We want the pressure at which Zn3GeO4 (Cm) has a lattice parameter c of 6.6570 Å, to within 0.0200 Å. The runs below use PBE+D3 in CP2K 2026.2. Only the settings 0, 2, 4, 6 and 8 GPa can be used here, so any value in between has to be judged from these runs.

Run 1 is at 0 GPa and yields 6.9722 Å. The current value is too high, and pressure usually shortens the lattice parameters. This points to 2 GPa as the next setting. The run gives 6.8606 Å. Fitting a straight line to the last two runs gives about 5.6 GPa. The nearest available setting, 6 GPa, yields 6.6482 Å. This is acceptably close to the target of 6.6570 Å, so the search is complete.